At which biaxial strain in the (0001) plane does the mean nearest-neighbour distance of Ca2P (R-3m) attain 2.7971 Å, within a tolerance of 0.0010 Å? This question is addressed by PBE+D3(BJ) calculations in GPAW. The available runs are restricted to settings of -1.5, -1, -0.5 and 0 %.

An initial calculation at 0 % yields 2.8109 Å. The current value is too high. As stretching a crystal usually moves its atoms apart, the appropriate next setting is -1 %, for which the calculation returned 2.7976 Å. With this result inside the tolerance, the search is complete after two runs in total.